Finding which of the 10 crystals of two elements has a minimum direct gap of 8.0 eV, within 0.2 eV, meant calculating the candidates one after the other, which I did with HSE06 in VASP.

The table below lists the mean atomic mass of each candidate, which was already known.

```json
[
  {"candidate": "SiO2", "structure": "P3_221", "mean atomic mass (u)": 20.0},
  {"candidate": "HfS2", "structure": "P4_2/nmc", "mean atomic mass (u)": 80.9},
  {"candidate": "ScN", "structure": "rock salt", "mean atomic mass (u)": 29.5},
  {"candidate": "SrO2", "structure": "I4/mmm", "mean atomic mass (u)": 39.9},
  {"candidate": "Mg2Ge", "structure": "antifluorite", "mean atomic mass (u)": 40.4},
  {"candidate": "BaBr2", "structure": "fluorite", "mean atomic mass (u)": 99.0},
  {"candidate": "CaSe", "structure": "CsCl type", "mean atomic mass (u)": 59.5},
  {"candidate": "SiSn", "structure": "P6_3mc", "mean atomic mass (u)": 73.4},
  {"candidate": "Mg2C", "structure": "antifluorite", "mean atomic mass (u)": 20.2},
  {"candidate": "GaSb", "structure": "zinc blende", "mean atomic mass (u)": 95.7}
]
```

Earlier results for crystals of two elements show that those with a higher mean atomic mass mostly have a smaller minimum direct gap, and I used this to guide the choice.

The first candidate was GaSb, with a minimum direct gap of 0.8 eV. This was too low, which called for a lower mean atomic mass. I chose SiO2 at 20.0 u, and the result was 8.0 eV. That matches 8.0 eV, so this crystal is the one the search was after.